The aim was to find which of 11 crystals that contain hydrogen had a longitudinal speed of sound of 4.07 km/s, within 0.10 km/s. The longitudinal speed of sound was calculated for one candidate at a time with PBEsol in VASP. The mean atomic mass was available for all candidates before the search and is shown in the following table.

```
candidate    structure  mean atomic mass (u)
CsRb3H4          Pm-3m                  49.2
Na4H3I           Pm-3m                  27.7
Li4PH           I4_1/a                  10.0
Na2ScH4ClO4     P4/nmm                  16.2
SrGaSnH           P3m1                  69.3
K2MgH2F2        I4/mmm                  20.4
CaScGeH          P-6m2                  39.7
Cs2CdPbH6        Fm-3m                  59.1
ScH2F           P4/mmm                  16.5
SrMgFeH6         F-43m                  19.3
Mg2RuH6          Fm-3m                  17.3
```

Candidates were chosen using a trend seen in earlier results for crystals that contain hydrogen, where a higher mean atomic mass mostly came with a lower longitudinal speed of sound. First, Na2ScH4ClO4 was calculated, giving 4.76 km/s. To bring the value down, a higher mean atomic mass was needed. Na4H3I, with a mean atomic mass of 27.7 u, came next and gave 4.11 km/s. The search ended here, since this crystal was the one being looked for.